Using LDA in CP2K 2026.2, we go through 10 single layers one at a time, looking for an electron affinity of 4.413 eV within 0.100 eV.

From earlier calculations we already know the band gap of each candidate:

```json
[
  {"candidate": "GaIn2S3", "band gap (eV)": 2.1},
  {"candidate": "AlBP2", "band gap (eV)": 1.6},
  {"candidate": "CrBr3", "band gap (eV)": 1.4},
  {"candidate": "AlBAs2", "band gap (eV)": 1.5},
  {"candidate": "CrSnTe3", "band gap (eV)": 0.3},
  {"candidate": "LaBiS2O", "band gap (eV)": 0.8},
  {"candidate": "AlBN2", "band gap (eV)": 4.1},
  {"candidate": "Ge3Sb2O9", "band gap (eV)": 4.2},
  {"candidate": "ZrNCl", "band gap (eV)": 1.9},
  {"candidate": "MoS3", "band gap (eV)": 0.4}
]
```

Earlier results for single layers show that those with a larger band gap mostly have a smaller electron affinity. We use this to guide the choice.

The first candidate is LaBiS2O, and its electron affinity comes out as 4.633 eV.

That is too high, so next we take a crystal with a larger band gap: CrBr3, whose band gap is 1.4 eV. It gives 4.839 eV.

The result for CrBr3 moved away from the target, against the rule of thumb, so the band gap is not all that counts. We carry on with the search. Since the result is above the target, we pick ZrNCl, with a larger band gap of 1.9 eV. Result: 5.048 eV.

The rule of thumb fails for ZrNCl, whose result moves away from the target. The band gap is not everything, so the search goes on. Since the result is above the target, we pick GaIn2S3, with a larger band gap of 2.1 eV. Result: 4.376 eV.

That is within the tolerance, so the search is over.